Matching a target volume per atom in BaSi2 (CdI2 type) through the biaxial strain in the (11-20) plane

To find the biaxial strain in the (11-20) plane at which the volume per atom of BaSi2 (CdI2 type) comes to 26.005 Å³ (within 0.060 Å³), I ran r2SCAN calculations in GPAW. Settings other than -1.5, -0.75, 0, +0.75 and +1.5 % could not be run, so only those values are covered.

A first run at 0 % yields 25.739 Å³.

Here the physics helps: stretching a crystal usually gives it more volume. With the current value too low, the search moves to +0.75 %, giving 26.033 Å³. That matches 26.005 Å³ within tolerance, so the search is done.